**Which biaxial strain in the (001) plane gives GaInP2 (Cm) the wanted in-plane stress**

This search finds the biaxial strain in the (001) plane that gives GaInP2 (Cm) an in-plane stress of −1.252 GPa, within 0.100 GPa. Each run is a PET-OMat-S calculation in UPET. Only the settings -1, -0.5, +0.5 and +1 % can be computed.

At +0.5 %, the first run yields 0.605 GPa.

The value so far is too high. Since more stretching needs more tensile stress, the next run uses −1 %, which gives −1.220 GPa.

The result lies close enough to −1.252 GPa, within the tolerance, and the search is complete.